This search looks for a crystal with a Debye temperature of 549.4 K, within 20.0 K, among 11 crystals of space group R-3. Each candidate is calculated separately with MACE-MPA-0 as implemented in MACE 0.3.16.

The mean atomic mass of each candidate is already known and is listed below.

```
candidate	mean atomic mass (u)
ZnGeCl6	43.8
Sc2AlRuO6	31.4
Mg3FeS8	32.1
Li2TaAsO6	36.6
La2CdSiO6	51.4
Bi2TeO6	71.3
BaSnO3	60.8
Y2ScAlO6	34.6
LaYAl2O6	37.8
ZrHgB2O6	40.9
La2TiSnO6	54.0
```

Earlier results show that for crystals of space group R-3 the Debye temperature is mostly lower when the mean atomic mass is higher. The choice of candidates follows this trend.

The first candidate is ZrHgB2O6, with a calculated Debye temperature of 321.3 K. The result is too low. The next candidate therefore has a lower mean atomic mass: Sc2AlRuO6, at 31.4 u, which gives 555.7 K. This meets the target within the tolerance, and the crystal sought is thus identified.